The search covers 10 crystals of three elements, with the goal of a Fermi velocity of 5.23 ×10⁵ m/s to within 0.20 ×10⁵ m/s. Candidates are calculated one by one with PBE as implemented in GPAW. Earlier calculations give the volume per atom of each candidate, as listed in the following table.

```
candidate,structure,volume per atom (Å³)
TaCrN2,Pmm2,9.64
NiIrRu2,P2/m,13.37
In2CuSn,P3m1,23.59
LiSiGe,R3m,19.32
AgTe2Se,I4/mmm,26.22
AlAgTe2,R-3m,24.96
CuRh2Sn,Heusler,15.10
Cu2NCl,P-4m2,15.10
TaWC2,R-3m,10.84
ZrHfSi2,P4/mmm,19.44
```

Earlier results for crystals of three elements indicate that the volume per atom and the Fermi velocity mostly rise together. Candidates with a larger volume per atom are therefore expected to have a higher Fermi velocity. For the first candidate, LiSiGe, the calculated Fermi velocity is 7.50 ×10⁵ m/s. Since the result is above the target, a crystal with a smaller volume per atom is chosen next. This is NiIrRu2, whose volume per atom is 13.37 Å³, and its result is 3.69 ×10⁵ m/s. This is too low, so the next candidate should have a larger volume per atom: CuRh2Sn, with 15.10 Å³. It gives 5.05 ×10⁵ m/s. Since this result is within the tolerance of the target value, the search among the candidates is complete.